At what biaxial strain in the (001) plane does the density of Hf3TiO8 (C222) come to 7.239 g/cm³, within 0.010 g/cm³? To answer this, we carried out PBE calculations with VASP 6.6.1. The setting can take only the values -1, 0, +1 and +2 %, and no other values were available for the calculations.

The search begins at +2 %, with a result of 7.159 g/cm³. Our value is too low. We know that stretching a crystal usually lowers its density, so the next setting to try is +1 %, and it yields 7.214 g/cm³. The value approached the target without reaching it, so the next run is further along, at 0 %. This yields 7.272 g/cm³. No available setting meets the tolerance. The results for 0 % and +1 %, which are neighbours, bracket the target of 7.239 g/cm³, and of the two, +1 % comes closest with 7.214 g/cm³. Linear interpolation puts the target at about +0.6 %.

The following table gives the complete list of runs, kept in the order in which they were done.

| strain (%) | density (g/cm³) |
|---|---|
| 2 | 7.159 |
| 1 | 7.214 |
| 0 | 7.272 |